A search among films that contain cadmium for a given surface energy

The goal was to identify which of 14 films that contain cadmium has a surface energy of 0.51 J/m² to within 0.04 J/m². For this purpose, the surface energy was calculated with PBEsol in Quantum ESPRESSO, one candidate after another. Earlier calculations provide the mean nearest-neighbour distance for each candidate, and these values are collected in the following table.

```
candidate	crystal structure	film	mean nearest-neighbour distance (Å)
CdHgTeSe(11-20)	P3m1	6.7 Å	2.65
Cd5Te4Se(100)	I-4m2	4.5 Å	2.70
CdPb4Te4S(11-20)	R3m	6.6 Å	2.86
CdSe(11-20)	wurtzite	10.8 Å	2.60
CdSnO3(11-20)	R-3	5.5 Å	2.05
CdS(11-20)	wurtzite	8.3 Å	2.47
CdPbTe2(11-20)	R-3m	4.4 Å	2.83
LiCdCu2(10-10)	P6_3/mmc	7.3 Å	2.46
HgCdTe2(110)	Pmc2_1	8.0 Å	2.76
CdTe(10-10)	wurtzite	15.9 Å	2.78
ZnCd2SeS2(100)	I-4m2	6.1 Å	2.42
MgSc2V2Cd(100)	Cmmm	3.8 Å	2.48
In2CdSe4(101)	I-42m	10.4 Å	2.54
SrCd2As2(0001)	P-3m1	22.0 Å	2.77
```

Among films that contain cadmium, earlier results indicate that a larger mean nearest-neighbour distance is mostly accompanied by a lower surface energy. This relation was used to select the next candidate.

The initial calculation, for MgSc2V2Cd(100), gives 1.26 J/m².

As the value lies above the target, the search continued with CdPb4Te4S(11-20), which has a larger mean nearest-neighbour distance of 2.86 Å and gives 0.44 J/m².

A straight line through the last two results puts the target at a mean nearest-neighbour distance of about 2.83 Å. Of the candidates left, CdPbTe2(11-20) comes nearest, with 2.83 Å. It gives 0.21 J/m².

The value for CdPbTe2(11-20) departs further from the target, against the expected trend, so the mean nearest-neighbour distance evidently does not determine the outcome on its own. We nevertheless continued the search. As the value lies below the target, the search continued with Cd5Te4Se(100), which has a smaller mean nearest-neighbour distance of 2.70 Å and gives 0.24 J/m².

The value falls short of the target, and we therefore selected In2CdSe4(101), whose mean nearest-neighbour distance of 2.54 Å is smaller. Its calculation gives 0.49 J/m².

With agreement within the tolerance, this crystal is the one sought, found after five runs.